Among 9 crystals that contain indium, which one has a maximum zone-centre phonon frequency without LO shift of 311.75 cm⁻¹, within 20.00 cm⁻¹? PET-MAD-S 1.6 calculations in UPET are run for one candidate at a time. The mean nearest-neighbour distance of each candidate is known from earlier calculations. The table lists them.

\begin{tabular}{lr}
\hline
candidate & mean nearest-neighbour distance (Å) \\
\hline
InCu2Au (P-3m1) & 2.67 \\
ScInTe2 (R-3m) & 3.05 \\
VInSi2O8 (I-4m2) & 1.69 \\
Ga2InHg3C3 (P-62m) & 2.16 \\
In5As4P (I-4m2) & 2.62 \\
AlIn2As2P (Cm) & 2.46 \\
GaIn3P4 (I-43m) & 2.53 \\
Sc2Ga2InN5 (R-3m) & 2.19 \\
LiIn2Ge (Heusler) & 3.05 \\
\hline
\end{tabular}

For crystals that contain indium, earlier results indicate that the maximum zone-centre phonon frequency without LO shift is mostly lower where the mean nearest-neighbour distance is larger. The search uses this to decide which candidate to try.

Run 1 is Sc2Ga2InN5. Its maximum zone-centre phonon frequency without LO shift comes out as 688.24 cm⁻¹.

That is too high. So the next candidate has a larger mean nearest-neighbour distance: InCu2Au, with 2.67 Å. It gives 211.88 cm⁻¹.

A straight line through the last two results puts the target at a mean nearest-neighbour distance of about 2.57 Å. Of the candidates left, GaIn3P4 comes nearest, with 2.53 Å. It gives 315.29 cm⁻¹.

This crystal meets the target. Done.